At which pressure does the density of TeSO6 (R-3) reach 5.755 g/cm³, within 0.008 g/cm³? We answer this with PET-MAD-S 1.6 calculations in UPET 0.3.1. We pick the answer from 0, 1.5, 3 and 4.5 GPa, because those are the only settings we can run.

We begin with 0 GPa, which gives 5.601 g/cm³. With the value too low, we turn to 3 GPa, because pressure raises the density. This run gives 5.706 g/cm³. The linear estimate from the last two runs points to about 4.4 GPa, so we run the nearest setting, 4.5 GPa, and get 5.756 g/cm³. That is close enough to the target of 5.755 g/cm³, and the search ends.